Target: a minimum direct gap of 5.635 eV within 0.200 eV, among 14 crystals that contain calcium. Each candidate is calculated in turn with HSE06@PBE in GPAW 26.7.0. Structures were relaxed beforehand with LDA. Mean atomic mass, already known, for each candidate:

```
candidate,structure,mean atomic mass (u)
Ba3CaO8,R-3,48.3
SrCaO2,R-3m,39.9
CaZnSeS,P3m1,54.1
CaMgSi2O6,C2/c,21.7
SrCaTe2,R-3m,95.7
CaF2,fluorite,26.0
BaCa2Bi2,P-3m1,127.1
CaO,rock salt,28.0
CaMg3O8,R-3,20.1
CaPt3PbO8,R3m,73.9
Ca2ZrSnO6,P4/mmm,38.6
CsCaH3,cubic perovskite,35.2
BaCaZr2O6,P4/mmm,45.6
SrCaZr2O6,P4/mmm,40.6
```

Previous results for crystals that contain calcium mostly pair a higher mean atomic mass with a smaller minimum direct gap, and candidates are chosen accordingly.

Candidate 1 is BaCa2Bi2, with a minimum direct gap of 1.914 eV.

Since the target is undershot, the next candidate is CaPt3PbO8, whose mean atomic mass is lower at 73.9 u, and it returns 2.047 eV.

Since the result falls short, the next pick has a lower mean atomic mass: CaMgSi2O6 at 21.7 u, yielding 7.253 eV.

By a straight line through the last two results, the target lies near a mean atomic mass of 37.9 u. Ca2ZrSnO6, at 38.6 u, comes nearest and gives 5.545 eV.

Match found after four runs: this crystal meets 5.635 eV within tolerance.